Which of 13 crystals that contain sulfur has a Debye temperature of 163.4 K, within 10.0 K? Candidates are calculated one by one with SevenNet-l3i5 in SevenNet 0.13.0. Known in advance, the mean atomic mass of each candidate is listed below:

| candidate | mean atomic mass (u) |
|---|---|
| In2Ag2S3O (Pm) | 69.69 |
| ZnHgSeS (R3m) | 94.25 |
| LiScNbS4 (P2/m) | 39.01 |
| HfSnS4 (Pc) | 70.91 |
| Cd5HgSe3S3 (P3m1) | 91.31 |
| La4SeS3O4 (Cm) | 66.23 |
| Ca2Zr2SO5 (Pmn2_1) | 37.47 |
| CoPdSO (R3m) | 53.35 |
| TaNbS8 (P422) | 53.03 |
| Ti2S2O (P-6m2) | 35.17 |
| Na4SiGeS4O2 (Cm) | 29.41 |
| Ta3S4 (P6_3/m) | 95.87 |
| CdHg4S5 (Imm2) | 107.51 |

Among crystals that contain sulfur, those with a higher mean atomic mass mostly have a lower Debye temperature, according to earlier results. The choice follows that.

A first run on LiScNbS4 returns a Debye temperature of 317.6 K. To bring the value down, the next candidate has a higher mean atomic mass: HfSnS4 (70.91 u). It returns 255.7 K. The last result is above the target, so the search moves to a higher mean atomic mass. ZnHgSeS, with 94.25 u, gives 182.9 K. The last two points suggest, on a straight line, a mean atomic mass of about 100.50 u. With 95.87 u, Ta3S4 is the closest remaining choice, giving 301.2 K. Against the tendency, Ta3S4 landed further from the target. Clearly mean atomic mass alone does not decide. To bring the value down, the next candidate has a higher mean atomic mass: CdHg4S5 (107.51 u). It returns 164.0 K. That matches 163.4 K within the tolerance, so this is the crystal.